The question is which of 11 crystals of three elements has a minimum direct gap of 2.03 eV, within 0.20 eV. I calculate the minimum direct gap with HSE06@PBE in GPAW, one candidate at a time. The geometries come from an earlier relaxation with PBE.

The table below gives the known mean atomic mass of each candidate.

| candidate | structure | mean atomic mass (u) |
|---|---|---|
| Zn3Sb2O8 | C2/c | 44 |
| KSbO2 | R-3m | 48 |
| RbHgF3 | cubic perovskite | 69 |
| Mg2TeS | P-4m2 | 52 |
| Y3TaO7 | Cmmm | 51 |
| Mg3P2O8 | P2_1/c | 20 |
| Mg3SiO5 | R3m | 20 |
| Si3CO8 | Fmm2 | 19 |
| Ga2CdSe4 | I-4 | 81 |
| K3GaP2 | C2/c | 41 |
| Li8HfO6 | R-3 | 22 |

Earlier results for crystals of three elements show that those with a higher mean atomic mass mostly have a smaller minimum direct gap. This relation guides the choice among the candidates.

I began with Mg3SiO5. Its minimum direct gap comes out as 4.13 eV. Above the target, so next comes Zn3Sb2O8, whose mean atomic mass is higher at 44 u. It gives 3.07 eV. A straight line through the last two results puts the target at a mean atomic mass of about 68 u. Of the remaining candidates, RbHgF3 comes nearest (69 u), and it gives 4.96 eV. The rule of thumb fails for RbHgF3, whose result is further from the target. I note that mean atomic mass is not decisive and go on. Since the result is above the target, I picked a crystal with a higher mean atomic mass: Ga2CdSe4, at 81 u. It gives 2.10 eV. The result meets the target value 2.03 eV, so this is the crystal I was looking for.